# Searching crystals that contain arsenic for a chosen maximum zone-centre phonon frequency without LO shift

This example searches 12 crystals that contain arsenic for a maximum zone-centre phonon frequency without LO shift of 754.9 cm⁻¹, within 20.0 cm⁻¹. Using Quantum ESPRESSO with PBEsol, we calculate the candidates one by one.

For each candidate we already know the mean atomic mass, as the following table shows.

| candidate | mean atomic mass (u) |
|---|---|
| Ga3SbAs2 (I-4m2) | 80.13 |
| GaBAs2 (R3m) | 57.59 |
| Ga3AsN4 (P3m1) | 42.51 |
| Al4As3P (Amm2) | 45.46 |
| MgCd2AsP (P3m1) | 71.00 |
| AlGa2As2P (Imm2) | 57.87 |
| GaAsO3 (R3m) | 38.53 |
| PtAs2 (Pa-3) | 114.97 |
| ScCuAs2 (P4/nmm) | 64.59 |
| B2AsN (P-4m2) | 27.64 |
| AlIn2AsP2 (Cm) | 65.58 |
| Al2BAs3 (Imm2) | 48.26 |

In earlier results for crystals that contain arsenic, the mean atomic mass and the maximum zone-centre phonon frequency without LO shift have mostly moved in opposite directions, so that a higher mean atomic mass usually means a lower maximum zone-centre phonon frequency without LO shift. We follow this pattern when choosing the next candidate. Our first choice is AlIn2AsP2, and its maximum zone-centre phonon frequency without LO shift turns out to be 414.9 cm⁻¹. As the value falls short of the target, a crystal with a lower mean atomic mass is chosen next. This is B2AsN, at 27.64 u, and the result is 834.6 cm⁻¹. A straight line through the last two results puts the target at a mean atomic mass of about 34.84 u. Of the remaining candidates, GaAsO3 comes nearest, with 38.53 u, and gives 743.8 cm⁻¹. That is close enough to 754.9 cm⁻¹, and the search ends with this crystal.